## Search among crystals that contain tungsten for a given volume per atom

Among 12 crystals that contain tungsten, one with a volume per atom of 15.39 Å³, within 0.20 Å³, is sought. The volume per atom is obtained with PET-MAD-S 1.6+D3(BJ) in UPET 0.3.1, one candidate per run.

The mean atomic mass is already known for every candidate and is listed below.

```
candidate	structure	mean atomic mass (u)
WMoSeS3	Pm	75.82
HfWO4	P2_1	71.05
WMo3SeS7	P3m1	64.59
W3MoSe8	Imm2	106.60
WMoSe3S	P2_1/m	91.46
Li2TiWF12	R-3m	29.60
W2Se3S	C2/m	106.11
W2MoSeS5	Cm	78.10
WMo3Se2S6	Imm2	68.50
W4Se5S3	Pm	102.20
W2SeS3	P2/m	90.47
WMoTe2SeS	P3m1	107.67
```

To steer the search, the trend from earlier results for crystals that contain tungsten is used. Where the mean atomic mass is higher, the volume per atom is mostly larger as well.

For the first candidate, WMoSe3S, the volume per atom comes out as 20.10 Å³. Since the value is above the target, a crystal with a lower mean atomic mass is chosen next. This is WMo3SeS7 (64.59 u), which gives 18.13 Å³. To bring the value down, Li2TiWF12 is calculated next, with a lower mean atomic mass of 29.60 u. It yields 15.30 Å³. This is within the tolerance. The search ends after three runs with this crystal.